The biaxial strain in the (0001) plane at which InNi2SbO6 (R3) reaches a target density

The aim was to find the biaxial strain in the (0001) plane that brings the density of InNi2SbO6 (R3) to 6.310 g/cm³, within 0.010 g/cm³. The calculations used SevenNet-l3i5 in SevenNet. The accessible settings are restricted to 0, +1, +2 and +3 %.

The starting point was 0 %, which gave 6.504 g/cm³. So far the result is too high. It is known that stretching a crystal usually lowers its density. The search therefore moves to +1 %. There the value is 6.437 g/cm³.

A straight line through the last two runs reaches the target at about +2.9 %. The nearest available setting is +3 %, which gave 6.305 g/cm³. This meets the tolerance. In total, the search required three runs.